**Screening crystals that contain nitrogen by basal-plane phonon-limited resistivity at 300 K**

The task is to pick from 13 crystals that contain nitrogen the one whose basal-plane phonon-limited resistivity at 300 K is 16.6 μΩ cm, to within 0.7 μΩ cm. Each candidate in turn is calculated with PBEsol, using the unnamed code. The table below shows the Drude plasma energy of each candidate, as found in earlier calculations.

\begin{tabular}{lrr}
\hline
candidate & structure & Drude plasma energy (eV) \\
\hline
ZrMoN2 & P-6m2 & 3.39 \\
TiTaN2 & P-3m1 & 4.98 \\
Zr2HfN3 & I4/mmm & 8.02 \\
ZrTiN2 & R3m & 4.24 \\
NbW2CN2 & P3m1 & 4.34 \\
Hf2TaC2N & P3m1 & 5.54 \\
VW2N3 & R32 & 6.32 \\
HfTi2CN2 & I4mm & 5.78 \\
Hf2TaC2N & P-3m1 & 5.86 \\
Ti2CN & R3m & 4.23 \\
Zr3CN2 & I4/mmm & 6.51 \\
HfTi2CN2 & P3m1 & 5.96 \\
Ta3NbN2 & P3m1 & 5.97 \\
\hline
\end{tabular}

In crystals that contain nitrogen, a higher Drude plasma energy tends to come with a lower basal-plane phonon-limited resistivity at 300 K. Earlier results show this, and it steers the next pick. The first calculation, for VW2N3, gives a basal-plane phonon-limited resistivity at 300 K of 15.5 μΩ cm. Since the value is too low, the next candidate has a lower Drude plasma energy. That is HfTi2CN2 (P3m1), with 5.96 eV. Its result is 20.8 μΩ cm. Since the value is too high, the next candidate has a higher Drude plasma energy. That is Ta3NbN2, with 5.97 eV. Its result is 16.7 μΩ cm. That matches the target of 16.6 μΩ cm. The search ends here.